### Tuning the mean nearest-neighbour distance of WMo (Cmmm) by varying the biaxial strain in the (100) plane

The aim was a mean nearest-neighbour distance of 2.740 Å for WMo (Cmmm), within 0.001 Å, by varying the biaxial strain in the (100) plane. Calculations used PBEsol in VASP. Only 0, +0.8, +1.6 and +2.4 % are available as settings for the runs.

Starting at 0 %, we obtain 2.722 Å. The current result is too low. Because stretching a crystal usually moves its atoms apart, the search moved to +0.8 %, which gave 2.731 Å.

The linear estimate is +1.60 %. The nearest setting we can use is +1.6 %. It gives 2.740 Å. This lies within the tolerance, which ends the search after three runs.